Using LAMMPS 22 Jul 2025 with Stillinger-Weber, we determine the biaxial strain in the (0001) plane at which the strain normal to the plane of Cd4Te2SeS (P3m1) comes to -0.43 %, allowing a tolerance of 0.10 %. Runs are limited to -1.5, -0.75, +0.75 and +1.5 %, and no intermediate settings are available.

The first run, at -0.75 %, gives 0.49 %. So far the value is too high. It is known that a crystal that is stretched in a plane usually gets thinner across it. The search therefore moves to +0.75 %, which gives -0.49 %. The result is within the tolerance of the target value, so no further runs are needed. From an interpolation between the runs, exactly -0.43 % would lie near +0.658 %.